# Finding a suitable work function among films with (100) faces

Using r2SCAN in GPAW, we calculate the work function of 8 films with (100) faces one at a time until one reaches 4.12 eV, within 0.05 eV. For each candidate, the table below lists the mean nearest-neighbour distance obtained in earlier calculations.

| candidate | crystal structure | film | mean nearest-neighbour distance (Å) |
|---|---|---|---|
| NaAlGe(100) | P4/nmm | 6.2 Å | 2.7350 |
| RuB2(100) | Pmmn | 5.7 Å | 1.8497 |
| Ti2SiGe(100) | Pmn2_1 | 9.2 Å | 2.4978 |
| CaPd2As2(100) | I4/mmm | 8.6 Å | 2.5826 |
| CaPd2Ge2(100) | I4/mmm | 8.5 Å | 2.5840 |
| TaAs(100) | I4_1md | 6.9 Å | 2.5559 |
| HfSiSe(100) | P4/nmm | 9.0 Å | 2.6472 |
| CoP(100) | Pnma | 10.0 Å | 2.1792 |

Earlier results give a useful pointer here: among films with (100) faces, those with a larger mean nearest-neighbour distance tend, in most cases, to have a smaller work function.

For CoP(100), the first candidate, the calculated work function is 5.22 eV. Since the value is too high, we move to a crystal with a larger mean nearest-neighbour distance, namely NaAlGe(100) at 2.7350 Å. Its result is 3.74 eV. Fitting a straight line to the last two results places the target at a mean nearest-neighbour distance of about 2.5923 Å. Among those left, CaPd2Ge2(100) with 2.5840 Å comes closest, and the calculation returns 4.10 eV. This crystal is therefore the one being looked for, and the search stops.